Which pressure brings CeNiSn (P6_3/mmc) to the wanted lattice parameter c?

Our target is a lattice parameter c of 7.508 Å for CeNiSn (P6_3/mmc), within 0.006 Å. We vary the pressure and calculate each setting with PET-OMat-S in UPET 0.3.1. We restrict the search to 0, 0.5, 1 and 1.5 GPa, since the setup allows runs at these settings only.

The first result is 7.554 Å, at 0 GPa. The result so far is too high. Since pressure usually shortens the lattice parameters, the search moves to 1 GPa, which gives 7.468 Å.

Drawing a straight line through the last two results, we expect the target at about 0.53 GPa. The closest setting we can use is 0.5 GPa, which gives 7.510 Å. This lies within the tolerance, and the search closes after three runs.

The next table summarizes all runs described above, in the order in which we carried them out.

```
pressure (GPa)  c (Å)
0               7.554
1               7.468
0.5             7.510
```